Finding the biaxial strain in the (001) plane that gives Si5GeN8 (I-4) a chosen volume per atom

The aim is to find the biaxial strain in the (001) plane at which Si5GeN8 (I-4) has a volume per atom of 9.87 Å³, within 0.03 Å³. The runs were made with SevenNet-l3i5 in SevenNet. Calculations can be run only at the settings -3, -1.5, 0, +1.5 and +3 %, so the answer has to be taken from among these values.

A first run is made at +1.5 %. It gives 10.18 Å³. Here the value is too high, and stretching a crystal usually gives it more volume. This points to -1.5 % as the next setting, which yields 9.89 Å³. The result lies within the tolerance, and the search stops here.